### Search over biaxial strain in the (110) plane for a chosen strain normal to the plane of Ge3Pb (P-4m2)

A strain normal to the plane of 0.4 %, within 0.1 %, is targeted for Ge3Pb (P-4m2) by varying the biaxial strain in the (110) plane. All runs were made in GPAW 26.7.0 with r2SCAN. The available settings are limited to -1, -0.5, +0.5 and +1 %.

Starting at -1 %, the result is 0.9 %.

The value so far is too high. Since a crystal that is stretched in a plane usually gets thinner across it, the next run uses +0.5 %, which gives -0.5 %.

From a straight line through the two most recent results, the target should be met near -0.46 %. The run was made at -0.5 %, the nearest possible setting, giving 0.4 %.

That lies within the tolerance, and no further runs were needed.